Setting the effective hole mass of Al2Se3 (R3) by varying the biaxial strain in the (0001) plane

Using GPAW 26.7.0 with r2SCAN, runs at several settings were made to find the biaxial strain in the (0001) plane at which the effective hole mass of Al2Se3 (R3) is 1.39 mₑ, within 0.01 mₑ. Only the settings 0, +0.75, +1.5 and +2.25 % were available for the runs.

At 0 %, the first calculation gives 1.26 mₑ. A value below the target was obtained in the first run, which used a setting at one end of the range. The search is therefore continued on the one remaining side, with +0.75 %. The result is 1.32 mₑ.

According to a straight line through the last two points, the target lies at about +1.62 %. The nearest setting that can be used is +1.5 %, which gives 1.39 mₑ. Since this result lies within the tolerance, the search was complete after three runs.